The target is a substitution energy of 5.06 eV, with a tolerance of 0.20 eV, and the candidates are 8 point defects in crystals that contain nitrogen. Their substitution energy is calculated individually with PBE in VASP 6.6.1. From earlier calculations, the change in volume per atom of the candidates is as follows.

| candidate | crystal structure | defect | change in volume (%) |
|---|---|---|---|
| Nb2WCN2 | P3m1 | P-doped, cell of 24 atoms | 3.44 |
| Sc2InN3 | I4/mmm | Si-doped, cell of 30 atoms | 5.85 |
| Ba3N | P6_3/mcm | Hf-doped, cell of 24 atoms | −4.29 |
| AlGa2N3 | P3m1 | Hg-doped, cell of 24 atoms | 3.46 |
| ScAl3N4 | Cm | Ca-doped, cell of 32 atoms | 1.55 |
| GaN | zinc blende | As-doped, cell of 54 atoms | 3.02 |
| ScTi3N4 | Pm-3m | Mg-doped, cell of 32 atoms | 0.36 |
| ScGaInN3 | P3m1 | Zn-doped, cell of 24 atoms | 0.41 |

For point defects in crystals that contain nitrogen, previous calculations indicate that the substitution energy is mostly higher where the change in volume per atom is larger. The candidates are selected on this basis. Starting with Mg-doped ScTi3N4, one obtains 1.44 eV. Since the value is too low, the search moves to a larger change in volume per atom and takes Si-doped Sc2InN3 (5.85 %), which yields 5.07 eV. This crystal is therefore the one sought, and the search ends.